### Search among point defects in crystals that contain aluminium for a given change in volume per atom

Which of 10 point defects in crystals that contain aluminium had a change in volume per atom of 13.12 %, to within 0.20 %, was determined by calculating one candidate at a time with GFN1-xTB in tblite 0.8.0.

Before the search, the distance to the site's neighbours of each candidate was known from earlier calculations. The values were these.

| candidate | crystal structure | defect | mean distance to neighbours (Å) |
|---|---|---|---|
| Al2GaInP4 | P-4m2 | 25% Bi | 2.68 |
| Al5GaAs6 | Pmm2 | S-doped, cell of 48 atoms | 2.46 |
| Al3Ga3As4P2 | P3m1 | 16.7% Si | 2.36 |
| Al2Ga2As3P | P-4m2 | Ge-doped, +0.5% biaxial strain in the (001) plane, cell of 32 atoms | 2.62 |
| Al3Ga2SbAs4 | R3m | Si-doped, cell of 40 atoms | 2.39 |
| Al7As5P2 | R3m | Be-doped, cell of 42 atoms | 2.30 |
| AlP | zinc blende | Ga-doped, cell of 32 atoms | 2.47 |
| GaAl3As4 | R3m | 16.7% Si | 2.37 |
| Al3BAs2P2 | P3m1 | Pb-doped, cell of 32 atoms | 2.59 |
| AlInAsP | P3m1 | Ge-doped, cell of 36 atoms | 2.52 |

Among point defects in crystals that contain aluminium, a larger distance to the site's neighbours had mostly gone with a larger change in volume per atom in earlier results, and the candidates were chosen accordingly. Calculation began with Ge-doped AlInAsP, whose change in volume per atom came out at -0.42 %. The result fell short of the target, and Al2GaInP4 with 25% Bi, whose distance to the site's neighbours was 2.68 Å, was chosen for its larger distance to the site's neighbours. It gave 13.21 %. With this result, the crystal that had been sought was found after two runs.